Reaching a chosen density in Ba2YInSe5 (Cmc2_1) by adjusting the biaxial strain in the (001) plane

This work finds, by PET-MAD-S 1.6 calculations with UPET, the biaxial strain in the (001) plane for which the density of Ba2YInSe5 (Cmc2_1) equals 5.272 g/cm³ to within 0.006 g/cm³. The accessible settings are limited to -1, -0.5, 0, +0.5 and +1 %.

Starting from 0 %, the result is 5.301 g/cm³. Physical reasoning sets the next step: stretching a crystal usually lowers its density. As the value is too high, the search continues at +1 % and obtains 5.247 g/cm³.

Linear estimation from the last two points suggests about +0.54 %, so +0.5 % is run next, yielding 5.275 g/cm³. This lies within the tolerance of the target, so the search ends after three runs.

The complete sequence of calculations is summarized in the following table, in order of execution.

\begin{tabular}{lr}
\hline
strain (\%) & density (g/cm³) \\
\hline
0 & 5.301 \\
1 & 5.247 \\
0.5 & 5.275 \\
\hline
\end{tabular}